Which of these 11 crystals that contain niobium has a density of states near the Fermi level of 0.48 states/eV per atom, within 0.02 states/eV per atom? The density of states near the Fermi level is calculated for one candidate at a time with PBE in Quantum ESPRESSO. We have the mean nearest-neighbour distance for all candidates from earlier calculations. They are listed here.

| candidate | structure | mean nearest-neighbour distance (Å) |
|---|---|---|
| TiNb3Ru4 | Cmmm | 2.6823 |
| Nb2VCN2 | I4/mmm | 2.1065 |
| TaNb2P3 | Immm | 2.4973 |
| NbW2Mo3 | Amm2 | 2.7374 |
| Ti2NbCN2 | P-3m1 | 2.1593 |
| CaZrNbPbO6 | F-43m | 2.1990 |
| Nb4CN3 | Pm-3m | 2.2170 |
| NbNi3 | Pmmn | 2.5339 |
| Ti2NbCN2 | P3m1 | 2.1428 |
| Nb3Rh | Pm-3n | 2.6576 |
| Ba2NbBiO6 | P4/mmm | 2.2688 |

In earlier results for crystals that contain niobium, the density of states near the Fermi level was mostly higher where the mean nearest-neighbour distance was larger. This helps decide which candidate to try.

1. The search opens with Ti2NbCN2 (P3m1), whose density of states near the Fermi level is 0.40 states/eV per atom.
2. Since the result is too low, we turn to Nb4CN3, which has a larger mean nearest-neighbour distance (2.2170 Å). It gives 0.48 states/eV per atom.

This is the one. No further candidates are needed.